## Selecting from crystals that contain nickel by Debye temperature

The question is which of 12 crystals that contain nickel has a Debye temperature of 189 K within 10 K. To answer it, we calculate the Debye temperature with MACE-MPA-0 in MACE 0.3.16, taking the candidates one by one.

The table below lists the mean atomic mass of every candidate, which is known in advance.

| candidate | structure | mean atomic mass (u) |
|---|---|---|
| Fe2Co2NiPt | Amm2 | 80.6 |
| Mn2GaTlNi4 | R-3m | 77.3 |
| Co3Ni3N2 | P312 | 47.6 |
| InNi3Bi | P-6m2 | 100.0 |
| Zr7NiSi8 | Pm | 57.6 |
| ZnNiBi2 | P-3m1 | 135.5 |
| SmFeNiSn2 | I-4m2 | 100.5 |
| Ni3Cu2Ag3Sn4 | P2/m | 91.8 |
| Hf4NiPt3Ge4 | R3m | 137.4 |
| CoNi2Cu | R3m | 60.0 |
| Ni3IrSi8 | R-3m | 49.4 |
| Co3NiRu3 | R3m | 77.0 |

Since earlier results for crystals that contain nickel mostly pair a higher mean atomic mass with a lower Debye temperature, we can use the mean atomic mass to steer the search among these candidates. We start with SmFeNiSn2, whose Debye temperature comes out as 153 K. To raise the result, a candidate with a lower mean atomic mass is selected: Ni3Cu2Ag3Sn4 (91.8 u), giving 183 K. This crystal thus meets the target of 189 K within the tolerance, and the search is complete after two runs.